Task: find the strain along [001] under uniaxial stress at which the volume per atom of GaIn4P5 (Imm2) reaches 24.283 Å³, within 0.010 Å³. Calculations with r2SCAN in VASP 6.6.1 answer this. Runs are possible only at -3.6, -2.4, -1.2 and 0 %.

Starting at 0 % yields 24.552 Å³. The value so far is too high. Since stretching a crystal usually gives it more volume, the next setting is −1.2 %. It gives 24.460 Å³. A straight line through the last two runs reaches the target near −3.5 %. The nearest available setting is −3.6 %, which gives 24.285 Å³. Here the search ends, since the result is within the tolerance.